**SiO2 (Fd-3m): finding the strain along [111] under uniaxial stress that gives the wanted minimum direct gap**

Goal: a minimum direct gap of 7.671 eV for SiO2 (Fd-3m), within 0.020 eV, by adjusting the strain along [111] under uniaxial stress. Calculations: PBE0@PBE, GPAW 26.7.0. I used structures that had already been relaxed with r2SCAN. The only settings available for runs are 0, +1.5, +3 and +4.5 %.

The first run, at 0 %, gives 7.988 eV. Since the starting setting was already an extreme one and the result was too high, I could only move in one direction. The next run, with +1.5 %, gives 7.905 eV. The linear estimate from the last two points is about +5.7 %. I ran the closest available setting, +4.5 %, and got 7.669 eV. The target of 7.671 eV is met within the tolerance, and the search stops.